Here the volume per atom of TiAlIrRu (P4mm) should come out at 14.05 Å³, within 0.03 Å³. The unknown is the biaxial strain in the (110) plane. We search for it with PBEsol runs in GPAW. Only a fixed set of settings is allowed: 0, +1.2, +2.4 and +3.6 %.

We start at +3.6 %. The result is 14.46 Å³.

The current value is too high. It is known that stretching a crystal usually gives it more volume. This points towards +1.2 %, which gives 14.04 Å³.

That lies within the tolerance. The search is complete after two runs.

Between the runs, interpolation gives about +1.26 % for exactly 14.05 Å³.